Here we have 11 crystals of four elements, and we want the one whose minimum direct gap is 5.5 eV, give or take 0.1 eV. The minimum direct gap of each candidate gets calculated with ωB97X in VASP 6.6.1, one after the other. Just so it's clear where the structures come from, they had been relaxed with r2SCAN beforehand, not with the method used for these values. What we have to start with is the mean atomic mass of each one:

```
candidate    structure  mean atomic mass (u)
ZnCdSeS            R3m                 72.21
Al2InAsP2         P3m1                 50.94
LaYSc2O6        P4/mmm                 41.37
LaLu2YO6        P4/mmm                 67.38
CdCu2SiTe4        Ama2                 97.25
Al3Ga2As3P2        R3m                 50.71
Al2GaAsP2         P3m1                 43.43
Al3B2As3P2         R3m                 38.93
TlAgHg2Te4       I-42m                152.98
MgCu2SiS4        I-42m                 38.47
Al2BAsP2          P3m1                 33.61
```

We can lean on earlier results here. For crystals of four elements, a higher mean atomic mass mostly comes with a smaller minimum direct gap.

Our first calculation is for CdCu2SiTe4, which comes to 5.3 eV. Below the target. Next is LaLu2YO6, whose mean atomic mass is lower at 67.38 u, giving 7.8 eV. The value is too high. A crystal with a higher mean atomic mass is taken next, ZnCdSeS (72.21 u), and gives 6.5 eV. Between 72.21 u and 97.25 u: that's the mean atomic mass the wanted crystal should have, judging by the results and the rule we followed. Unfortunately, none of the untried candidates has a mean atomic mass in that interval, so there's nothing left to pick. Of the three runs we made, the one that got nearest was for CdCu2SiTe4, at 5.3 eV.